In this example, the question is which of 11 crystals that contain lithium has a volume per atom of 19.0 Å³, within 0.4 Å³. We calculate the volume per atom for one candidate at a time, using PBE in the unnamed plane-wave code.

We already know the mean atomic mass of all candidates. It is listed below.

```
candidate     structure  mean atomic mass (u)
Li4F              Pm-3m                  9.35
Li2H               Pmmn                  4.96
LiBr          rock salt                 43.42
Li4SiN           P4/mmm                 11.64
Li2Au       cubic Laves                 70.28
LiCl              Pm-3n                 21.20
Li2S       antifluorite                 15.31
Li3TeH            Pm-3m                 29.89
Li3Si2N            R-3m                 15.17
Li2B3             P-3m1                  9.26
LiTaO2             Cmmm                 54.97
```

Since earlier results for crystals that contain lithium show that a higher mean atomic mass mostly comes with a larger volume per atom, the mean atomic mass gives us a hint about where to look. To start, we calculate Li4SiN and obtain 13.4 Å³. Because the result is too low, we choose Li3TeH, whose mean atomic mass of 29.89 u is higher. Its result is 14.7 Å³. This is too low, so a crystal with a higher mean atomic mass is taken next: LiBr, with 43.42 u. It gives 20.9 Å³. After three runs, it is time to take stock. The rule behind the search, together with the results we have, places the wanted mean atomic mass between 29.89 u and 43.42 u. No candidate that is still untried lies in that range. Of everything computed, LiBr came nearest, at 20.9 Å³.